**Target band gap: a search over crystals of space group I-42d**

We search 8 crystals of space group I-42d for a band gap of 1.10 eV, within 0.04 eV. Each candidate is calculated in turn with PW91 in SIESTA.

The following table gives the volume per atom of every candidate. The values come from earlier calculations.

```
candidate  volume per atom (Å³)
AlAgS2                     21.9
AlCuTe2                    28.6
MgSiAs2                    24.5
MgSiP2                     21.6
AlAgTe2                    31.8
MgSiN2                     10.9
AlCuS2                     19.1
GaAgTe2                    32.1
```

For crystals of space group I-42d, a larger volume per atom mostly goes with a smaller band gap. The choice of candidate follows this.

GaAgTe2 is calculated first. The band gap is 0.16 eV. Too low. Next is MgSiAs2, whose volume per atom is smaller at 24.5 Å³. The result is 1.33 eV. To bring the value down, a crystal with a larger volume per atom is chosen. This is AlCuTe2 (28.6 Å³), which gives 1.10 eV. This crystal is the one that was looked for.